Screening crystals of space group P4/mmm by transverse speed of sound

Goal: among 9 crystals of space group P4/mmm, one with a transverse speed of sound of 2.652 km/s, within 0.090 km/s. Candidates run one by one with MACE-MPA-0 in MACE. The mean nearest-neighbour distance of each candidate is known from earlier calculations.

```
candidate   mean nearest-neighbour distance (Å)
CaTiAl2O6                                1.9632
TiAlCu2                                  2.6012
Sr2InPO6                                 2.0366
SrTiAl2O6                                1.9784
Ba2AlSbO6                                2.1579
ZrCrRu2                                  2.6869
MgTiAl2O6                                1.9512
Ba2Zr3PbO9                               2.2907
KYSn2O6                                  2.1925
```

The choice is guided by earlier results for crystals of space group P4/mmm: where the mean nearest-neighbour distance is larger, the transverse speed of sound is mostly lower.

Start with TiAlCu2. Its transverse speed of sound is 3.014 km/s. This is too high, so a crystal with a larger mean nearest-neighbour distance is taken next: ZrCrRu2, whose mean nearest-neighbour distance is 2.6869 Å. It gives 2.636 km/s. It is within tolerance, so this is the crystal sought.